We look for a crystal among 11 crystals that contain hafnium with a maximum instantaneous d-shell moment of 2.597 μB, to within 0.020 μB. Each candidate is calculated separately, using PBEsol+DMFT in w2dynamics 1.1.5 on the bands of Quantum ESPRESSO 7.5. We did not relax the structures with the same method: that step was done with r2SCAN. The DMFT results are for the paramagnetic state at 600 K.

We start from the maximum lasting d-shell moment of the candidates, taken from earlier calculations and collected in the table below.

```
candidate  structure  max. lasting moment of a d shell (μB)
HfCuN2      I4_1/amd                                  0.022
HfNiN2      I4_1/amd                                  1.735
HfTi2N          Cmmm                                  0.077
HfTiO           P2/c                                  0.057
HfTiO           P2/m                                  0.075
HfAlIrRu       F-43m                                  0.000
HfNbV2N4      P4/mmm                                  2.280
HfAlCo2       P4/mmm                                  0.299
HfMoSi         P-62m                                  0.241
Ba2HfNbO6       R-3m                                  0.313
HfTiPd6       P4/mmm                                  0.329
```

In earlier results for crystals that contain hafnium, the maximum instantaneous d-shell moment has mostly been larger where the maximum lasting d-shell moment is larger, so the maximum lasting d-shell moment serves as a guide for picking candidates.

Our first calculation, for HfCuN2, gives a maximum instantaneous d-shell moment of 0.441 μB. The result is below the target. We move to a crystal with a larger maximum lasting d-shell moment, HfNbV2N4 at 2.280 μB, and obtain 2.601 μB. This crystal therefore meets the target of 2.597 μB, and the search is complete after two runs.